# Selecting one of the crystals that contain gallium by its formation energy

Among 9 crystals that contain gallium, we look for a formation energy of -2.095 eV/atom. A deviation of up to 0.070 eV/atom is accepted. Candidates are calculated one by one with PBE+U, using VASP. We already know the volume per atom of every candidate from earlier calculations. Here they are.

| candidate | volume per atom (Å³) |
|---|---|
| EuZn5Ga (P6_3/mmc) | 18.30 |
| Gd3Ga7Cu4 (C2/m) | 17.97 |
| Ga4Ni3O6F6 (I-43m) | 14.43 |
| Zn2GaFeO5 (P6_3/mmc) | 11.64 |
| Mn2GaO4 (spinel) | 11.44 |
| Gd4Ga2Pd4Si (C2/c) | 20.67 |
| EuGa3Co2 (Cmcm) | 17.09 |
| Gd3Ga2Ni6 (Im-3m) | 16.32 |
| Eu10AlGa3Ru6 (R3) | 25.40 |

Among crystals that contain gallium, earlier results link volume per atom and formation energy: those with a larger volume per atom mostly have a higher formation energy. This helps us pick. The first candidate is Gd3Ga7Cu4. Its formation energy comes out at -0.451 eV/atom. Too high. We move to a smaller volume per atom and pick Mn2GaO4, whose volume per atom is 11.44 Å³. This gives -2.063 eV/atom. This crystal meets the target of -2.095 eV/atom. The search ends after two runs.